Crystals of space group Pa-3 that contain oxygen: selection by minimum direct gap

Question: which of 8 crystals of space group Pa-3 that contain oxygen has a minimum direct gap of 4.9 eV, within 0.1 eV? The minimum direct gap is calculated with LAK in VASP, one candidate at a time. From earlier calculations, the candidates have the following mean nearest-neighbour distances:

| candidate | mean nearest-neighbour distance (Å) |
|---|---|
| ScHO2 | 1.4479 |
| InHO2 | 1.4612 |
| SiO2 | 1.8213 |
| SnO2 | 2.0996 |
| MgO2 | 1.6973 |
| LuHO2 | 1.4814 |
| AlHO2 | 1.3753 |
| GeO2 | 1.9299 |

For crystals of space group Pa-3 that contain oxygen, a larger mean nearest-neighbour distance has mostly gone with a smaller minimum direct gap in earlier results, and the choice follows this.

For GeO2, the first candidate, the minimum direct gap is 2.0 eV.

The result is below the target. A smaller mean nearest-neighbour distance is needed, so LuHO2 (1.4814 Å) comes next and gives 5.3 eV.

The value exceeds the target, so the choice moves to a larger mean nearest-neighbour distance. MgO2 (1.6973 Å) gives 4.9 eV.

This crystal meets the target 4.9 eV, and the search ends.